Screening of crystals that contain calcium for a target refractive index

The objective was a refractive index of 1.981, within 0.010, from one of 10 crystals that contain calcium. Candidates were calculated one after another in VASP with PBE.

Values of band gap for all candidates, taken from previous calculations, were as follows.

| candidate | band gap (eV) |
|---|---|
| Ca2ZrTiO6 (I4/m) | 2.9 |
| BaCaZr2O6 (Cmmm) | 3.1 |
| Sr3CaPtO6 (R-3c) | 2.3 |
| CaZnSe2 (P3m1) | 1.3 |
| Ca2ZrHfO6 (P4/mmm) | 3.4 |
| CaHfAl2O6 (R32) | 3.9 |
| CaZn3S4 (Amm2) | 2.0 |
| Ca2ZrPbO6 (P4/mmm) | 1.8 |
| Ca2ScTaO6 (Pmm2) | 2.9 |
| CaHClO (P6_3mc) | 5.3 |

For crystals that contain calcium, earlier results indicated that the refractive index was mostly lower where the band gap was larger. The search made use of this. The initial candidate, Ca2ZrTiO6, yielded a refractive index of 2.317. To bring the value down, a larger band gap was needed. CaHfAl2O6, at 3.9 eV, was calculated and returned 2.081. With the result too high, the search moved to a larger band gap: CaHClO (5.3 eV), which gave 1.692. Result: no crystal found. The rule used for the search, together with the results obtained, indicated a band gap between 3.9 eV and 5.3 eV. None of the candidates not yet tried lay within those limits. The closest was CaHfAl2O6, at 2.081. In total, three runs were made.